### Searching over the biaxial strain in the (0001) plane for a wanted strain normal to the plane in Cd5Te2SeS2 (R3m)

We look for the biaxial strain in the (0001) plane that brings the strain normal to the plane of Cd5Te2SeS2 (R3m) to 0.92 % (tolerance 0.20 %), calculating with PBEsol in VASP. The choice is limited to -2, -1, +1 and +2 %. Settings in between can't be run.

The search begins at +2 %, with a result of −1.67 %. The value so far is too low. Since a crystal that is stretched in a plane usually gets thinner across it, the next setting to try is −1 %. It gives 0.93 %.

That matches 0.92 % within the tolerance, so no more runs are needed. By interpolation between the runs, the exact target of 0.92 % would lie at about −0.99 %.